## Matching a target substitution energy within carbon-doped crystals

Aim: among 12 carbon-doped crystals, find one with a substitution energy of 2.998 eV, within 0.100 eV. Candidates are calculated one by one with PBE in VASP.

Each candidate's change in volume per atom, taken from earlier calculations:

| candidate | crystal structure | defect | change in volume (%) |
|---|---|---|---|
| Si3N4 | I-43d | C-doped, cell of 28 atoms | 1.2 |
| ScAlN2 | R-3m | C-doped, cell of 28 atoms | 0.9 |
| Al4SbAsP2 | P-42m | C-doped, cell of 32 atoms | −3.4 |
| AlGa3AsN3 | P3m1 | C-doped, cell of 32 atoms | −0.4 |
| ZrMoN2 | P-6m2 | C-doped, cell of 36 atoms | 0.2 |
| YSc4N5 | R-3m | C-doped, cell of 30 atoms | 0.8 |
| MnB2 | P6/mmm | C-doped, cell of 24 atoms | 0.2 |
| Sn3N4 | P6_3/m | C-doped, cell of 28 atoms | 0.8 |
| Co | fcc | C-doped, cell of 27 atoms | 0.5 |
| Sc5InN6 | Cmmm | C-doped, cell of 24 atoms | 0.9 |
| HfTi4N5 | C2/m | C-doped, cell of 30 atoms | 0.4 |
| Sc2InN3 | P-3m1 | C-doped, cell of 24 atoms | 1.0 |

The choice is guided by earlier results for carbon-doped crystals: a larger change in volume per atom has mostly come with a higher substitution energy.

The first candidate, C-doped Al4SbAsP2, gives 2.326 eV.

The result is too low. Next comes C-doped ZrMoN2, whose change in volume per atom is larger (0.2 %). It gives 0.634 eV.

Against the rule of thumb, C-doped ZrMoN2 lands further from the target. The change in volume per atom alone does not decide the result, and the search continues. To go up, the next choice is C-doped Si3N4, whose change in volume per atom of 1.2 % is larger. It gives 2.972 eV.

This is the crystal that was wanted, and the search ends.